To find the biaxial strain in the (001) plane at which the mean nearest-neighbour distance of SrLi3AlTe4 (P-43m) is 2.812 Å, within 0.002 Å, I ran a series of calculations with PET-OMat-S in UPET 0.3.1. I should add that I can only run the calculations at -2, -1, 0, +1 and +2 % and at nothing in between.

To begin with I tried 0 %, which gave 2.792 Å. Since the value was too low and stretching a crystal usually moves its atoms apart, the sensible next step was +2 %. It gave 2.813 Å. Since this lies within the tolerance, the search was complete after two runs. Interpolating between the runs, exactly 2.812 Å would be reached at about +1.90 %.